The target is a maximum zone-centre phonon frequency without LO shift of 465.52 cm⁻¹ for WC (rock salt), within 3.00 cm⁻¹. The setting to vary is biaxial strain in the (110) plane. Each run uses PBEsol in the unnamed code. The settings at which a calculation may be performed are restricted to -1.5, -1, -0.5 and 0 %.

Start at 0 %. The result is 422.33 cm⁻¹.
The first run used a setting at one end of the range. Its result was too low. Only settings on one side remain. The next run uses -0.5 %. It gives 444.20 cm⁻¹.
A linear estimate puts the target near -0.99 %. The nearest setting available is -1 %. There the result is 465.84 cm⁻¹.
This is within the tolerance. The search ends here.